Selecting from crystals that contain scandium by mean nearest-neighbour distance

The task is to find, among 12 crystals that contain scandium, a crystal whose mean nearest-neighbour distance is 1.982 Å to within 0.020 Å. Candidates are computed one by one with MACE-MPA-0 in MACE.

The candidates and their known mean atomic masses are as follows.

\begin{tabular}{lrr}
\hline
candidate & structure & mean atomic mass (u) \\
\hline
La2ScNiO6 & P4/mmm & 47.7 \\
ScAl2BiO6 & R3 & 40.4 \\
LaScSi2O7 & C2 & 32.0 \\
LuYSc2O6 & Pm & 45.0 \\
ScNbPb2O6 & Fm-3m & 64.8 \\
ScB3O6 & C2 & 17.3 \\
ScF3 & ReO3 type & 25.5 \\
CsScW2O8 & P-3m1 & 56.1 \\
ScGa2InN4 & P-42m & 44.4 \\
ScCrH2 & Pmmm & 24.7 \\
ScNbSi2O8 & I-4m2 & 26.8 \\
LuScO3 & P-3m1 & 53.6 \\
\hline
\end{tabular}

Earlier results for crystals that contain scandium show that those with a higher mean atomic mass mostly have a larger mean nearest-neighbour distance. This guides the choice of the next candidate. We calculate LuScO3 first and obtain 2.171 Å. That is too high, so next we take a crystal with a lower mean atomic mass: ScAl2BiO6, whose mean atomic mass is 40.4 u. It gives 1.975 Å. That matches 1.982 Å within the tolerance, so this crystal is the one sought, found after two runs.